Here we search for the strain along [110] under uniaxial stress that gives Ti2N (rutile) a volume per atom of 12.15 Å³, within 0.01 Å³. Each run is a calculation with PBEsol in the unnamed code. We can only run the calculations at the following settings: 0, +0.8, +1.6 and +2.4 %. Values in between are not available.

The first run, at 0 %, gives 12.03 Å³.

Our result is too low, so we need to move the setting. We know that stretching a crystal usually gives it more volume. That points us to +0.8 %, which gives 12.09 Å³.

Following a straight line through the last two runs, the target should be at about +1.60 %. So we try +1.6 %, the nearest available setting, and get 12.15 Å³.

This result is within the tolerance, and we are done after three runs.